Finding the strain along [1-100] under uniaxial stress that gives Pt5Se3S7 (P3m1) the wanted uniaxial stress

Goal: find the strain along [1-100] under uniaxial stress at which Pt5Se3S7 (P3m1) has a uniaxial stress of -2.236 GPa, give or take 0.200 GPa. Method: rev-vdW-DF2 in VASP. The runs are limited to the following settings: -1.6, -0.8, +0.8 and +1.6 %.

Starting at +1.6 % gives 2.245 GPa. The value so far is too high. Since more stretching needs more tensile stress, the next run goes to +0.8 %, which gives 1.122 GPa. Drawing a straight line through the last two results puts the target near -1.59 %. I ran the nearest setting, -1.6 %, and got -2.228 GPa. That meets the target of -2.236 GPa within the tolerance. The search is finished.

The table below lists every run so far, oldest first.

```
strain (%),uniaxial stress (GPa)
1.6,2.245
0.8,1.122
-1.6,-2.228
```